### Finding a crystal with a given band gap among crystals of three elements

The aim is to identify, among 8 crystals of three elements, one with a band gap of 2.2 eV (within 0.1 eV), calculating candidates one after another with WC in SIESTA 5.4.2.

Listed below is the formation energy for each candidate, as known from earlier calculations.

| candidate | structure | formation energy (eV/atom) |
|---|---|---|
| AlGa7Au4 | Amm2 | -0.2407 |
| Ca2Pt3O8 | R-3m | -1.5423 |
| Zr3Ta5Si8 | Pm | -0.6605 |
| Ti3Se2O4 | C2 | -2.2879 |
| TaW2N3 | P-6m2 | -0.8115 |
| LaTaO4 | Cmmm | -3.1857 |
| Zr3Ti4N7 | C2/m | -2.1460 |
| Mg3CdSe4 | P-43m | -1.0968 |

In earlier results for crystals of three elements, a higher formation energy usually came with a smaller band gap. Candidates were selected with this in mind. To begin, Zr3Ti4N7 is taken, giving a band gap of 0.0 eV. Since the value falls short, a candidate with a lower formation energy comes next. That is LaTaO4 (-3.1857 eV/atom), which gives 2.2 eV. This matches 2.2 eV within the tolerance, and the search ends with this crystal.